We searched for the biaxial strain in the (001) plane at which the mean nearest-neighbour distance of ZrTiPb2O6 (I4mm) equals 2.0464 Å to within 0.0020 Å. All runs used PBEsol as implemented in VASP. No setting other than -2.4, -1.6, -0.8 and 0 % is accessible to the calculations.

At 0 %, the first calculation gave 2.0507 Å. So far the result is too high. It is known that stretching a crystal usually moves its atoms apart. The search therefore moves to -1.6 %. There the value is 2.0333 Å. Since the results at -1.6 % and 0 % bracket the target, we next ran at -0.8 %, which lies between them, and obtained 2.0423 Å. No available setting meets the tolerance. The results for -0.8 % and 0 %, two adjacent settings, lie on either side of 2.0464 Å. The better of these is -0.8 %, giving 2.0423 Å. Interpolating linearly between them, the target would be reached at about -0.41 %.